**Screening of crystals that contain zinc for a given effective electron mass**

Among 12 crystals that contain zinc, a crystal with an effective electron mass of 0.099 mₑ, within 0.020 mₑ, is sought. Candidates are calculated one after another with r2SCAN, using VASP. For each candidate, the minimum direct gap has already been calculated. The values are as follows.

```
candidate   structure  minimum direct gap (eV)
MgZnMo2O8          P2                    2.740
Zn5HgSe2S4       P3m1                    1.236
Zn3BeTe4          R3m                    2.141
Mg5ZnO6          P31m                    3.675
ZnH2SO5           P-1                    5.183
ZnTe           P6_422                    0.994
ZnAg2SiTe4        I-4                    1.060
Sc4ZnCdO8       F-43m                    3.629
Zn2TeSe           R3m                    1.039
Zn5PbSe3S3         Cm                    2.047
MgZn3O4         I-42m                    1.838
Zn2SnO4          Pbam                    1.993
```

Earlier results for crystals that contain zinc show that those with a larger minimum direct gap mostly have a larger effective electron mass. This guides the choice of candidates. The search starts with ZnH2SO5, for which the calculation gives 0.489 mₑ. This is above the target, so a crystal with a smaller minimum direct gap is taken next. The choice is Sc4ZnCdO8, whose minimum direct gap is 3.629 eV, and it gives 0.410 mₑ. The result lies above the target. Moving to a smaller minimum direct gap, the next candidate is MgZnMo2O8 (2.740 eV), which gives 1.448 mₑ. The value for MgZnMo2O8 lies further from the target than before, although the rule of thumb suggested otherwise. Factors other than the minimum direct gap therefore play a role. The search is continued. Since the value exceeds the target, the next candidate should have a smaller minimum direct gap. The calculation for ZnTe, whose minimum direct gap is 0.994 eV, gives 0.085 mₑ. The result matches the target of 0.099 mₑ within the tolerance, so this crystal is the one sought, found after four runs.